# Finding the strain along [100] under uniaxial stress that gives YScGaInN4 (P2/m) a chosen volume per atom

The task is to find the strain along [100] under uniaxial stress at which YScGaInN4 (P2/m) has a volume per atom of 12.006 Å³, to within 0.010 Å³. The calculations use PBEsol in VASP. Only the following settings are available for runs: -1.6, -0.8, 0, +0.8 and +1.6 %.

A first calculation at 0 % yields 12.061 Å³. Our current result is too high. We know that stretching a crystal usually gives it more volume, and this tells us to move to -0.8 %. There the value is 12.004 Å³. That is within the tolerance, and the search is complete. An interpolation between the runs places the exact value of 12.006 Å³ at about -0.772 %.